Choosing among crystals that contain titanium to match a set longitudinal speed of sound

The aim is to find a crystal among 11 crystals that contain titanium whose longitudinal speed of sound is 5.43 km/s, accurate to 0.06 km/s. Candidates are run one at a time with PET-OMat-S in UPET. For every candidate, the mean atomic mass is known in advance and is listed below.

```
candidate,mean atomic mass (u)
Ti2NbGe6 (C222),69.4
TiV3Mn8 (P-4m2),53.3
Zr2Hf4TiIrSi8 (Pm),85.1
Ti4Al7Pt (Pmmm),48.0
HfTi7Si7Ge (Pm),48.9
TiNbAl2 (Pmmm),48.7
TiFe6Si6 (P6/mmm),42.4
HfTiNbMoO8 (P2),45.3
TiTaCo9W (P3m1),78.6
TiNb3O8 (P2/m),37.9
TiAl2Ag (P-6m2),52.4
```

In earlier work on crystals that contain titanium, the longitudinal speed of sound has generally been lower where the mean atomic mass is higher, so we pick candidates with that in mind.

1. A first calculation, for Ti2NbGe6, yields a longitudinal speed of sound of 5.64 km/s.
2. Since the value is too high, a crystal with a higher mean atomic mass comes next. That is TiTaCo9W, at 78.6 u, and it yields 5.83 km/s.
3. For TiTaCo9W, the result moves away from the target, which the rule of thumb did not lead us to expect. Other factors besides the mean atomic mass must play a part, so the search goes on. Since the value is too high, a crystal with a higher mean atomic mass comes next. That is Zr2Hf4TiIrSi8, at 85.1 u, and it yields 5.45 km/s.

This crystal is the one sought, which ends the search after three runs.